Locating a crystal with a specified formation energy among crystals that contain aluminium

Among 9 crystals that contain aluminium, we look for one whose formation energy lies within 0.0900 eV/atom of −0.5066 eV/atom. The calculations use CP2K at the LDA level, one candidate at a time.

For reference, the table below lists the mean nearest-neighbour distance of every candidate, taken from earlier calculations.

```
candidate,structure,mean nearest-neighbour distance (Å)
AlGaPN,Pmn2_1,2.01
ScAlCu2O4,C2/m,1.86
Al2GaIn2As5,Imm2,2.47
AlCuF4,P-43m,1.73
AlIn2As3,I-4m2,2.53
AlGaIn2AsN3,Pm,2.03
Al2O3,R-3,1.83
InAlN2,P3m1,1.94
Ga3AlAs4,Cm,2.43
```

Among crystals that contain aluminium, a larger mean nearest-neighbour distance has mostly gone with a higher formation energy in earlier results. The search uses this to decide which candidate to try.

The calculation for Al2GaIn2As5, the first candidate, yields a formation energy of −0.3399 eV/atom.

Since the value is too high, Ga3AlAs4 is tried next because of its smaller mean nearest-neighbour distance of 2.43 Å. Its result is −0.3612 eV/atom.

As the value exceeds the target, a crystal with a smaller mean nearest-neighbour distance is chosen next. This is AlGaIn2AsN3, at 2.03 Å, and the result is −0.4675 eV/atom.

This crystal meets the target of −0.5066 eV/atom, which concludes the search after three runs.